**Finding the biaxial strain in the (0001) plane that gives TiSiC2 (R3m) a prescribed mean nearest-neighbour distance**

At what biaxial strain in the (0001) plane does the mean nearest-neighbour distance of TiSiC2 (R3m) come to 1.917 Å? A result within 0.001 Å is accepted, and each run is made with PET-MAD-S 1.6+D3(BJ) in UPET 0.3.1. The settings at which a calculation may be performed are restricted to -1, 0, +1 and +2 %.

The first run, at +1 %, gives 1.922 Å.

It is known that stretching a crystal usually moves its atoms apart. With the current value too high, the setting is therefore moved to 0 %, and 1.916 Å is obtained.

This value is accepted, as it lies within the tolerance of the target.

Interpolation between the calculated points places exactly 1.917 Å at roughly +0.17 %.